The question addressed here is which pressure brings the density of Si3SnO8 (Fmm2) to 2.38 g/cm³, to within 0.01 g/cm³, and it is answered by a series of WC calculations with SIESTA. The setup permits computations at 0, 1, 2, 3 and 4 GPa, and no further settings are included in the series.

The search opens with a run at 0 GPa, which gives 2.27 g/cm³. As the current result is too low and pressure raises the density, the search continues on the side this indicates, with 2 GPa. That run gives 2.32 g/cm³. A linear estimate based on the two latest runs puts the target near 4.4 GPa. Running at 4 GPa, the nearest available setting, we obtain 2.39 g/cm³. The target of 2.38 g/cm³ is thus met within the tolerance, which concludes the search.